Determination of the strain along [11-20] under uniaxial stress at which GaInP2 (P3m1) attains a prescribed band gap

Calculations with PBE+D3(BJ), performed with SIESTA, are used to establish at which strain along [11-20] under uniaxial stress the band gap of GaInP2 (P3m1) comes to 0.495 eV within 0.010 eV. The settings open to calculation are restricted to 0, +1, +2 and +3 %.

The starting point is +2 %, for which 0.570 eV is found. The result lies above the target, and one run does not indicate the direction of change. A second run is therefore made at 0 %, giving 0.713 eV.

A linear estimate from the last two runs places the target at about +3.0 %. The run is therefore made at +3 %, the nearest available setting, and yields 0.502 eV. With this result the target of 0.495 eV is reached within the tolerance, and the search is ended.

For reference, the runs are summarised below in the sequence in which they were made.

| strain (%) | band gap (eV) |
|---|---|
| 2 | 0.570 |
| 0 | 0.713 |
| 3 | 0.502 |